# A search for ionisation energy among single layers

Here we search 12 single layers for an ionisation energy of 7.2 eV, to within 0.1 eV. Each candidate is calculated in turn with HSE06+D3(BJ), using VASP. Structure relaxation was done separately, with PBE, ahead of the calculations reported here.

The table below shows each candidate's band gap, as found in earlier calculations.

```
candidate,band gap (eV)
GeSnSe4,0.893
GaS,3.291
GaI3,2.304
GeSn2Se6,1.024
CdSnCl6,4.308
Bi2Te3,1.606
BiI3,3.284
Ga2TeSe,2.168
LiCuBr2,4.060
AlI3,3.317
InI3,2.765
In2Te3,1.372
```

The choice is guided by a trend seen earlier for single layers: those with a larger band gap tend to have a higher ionisation energy.

The first candidate is CdSnCl6, with an ionisation energy of 9.0 eV. Above target. Next is Ga2TeSe, chosen for its smaller band gap (2.168 eV), and it gives 5.7 eV. A linear estimate from the last two results points to a band gap of about 3.141 eV. The closest remaining candidate is BiI3 (3.284 eV), which gives 7.2 eV. That is a match, which ends the search after three runs.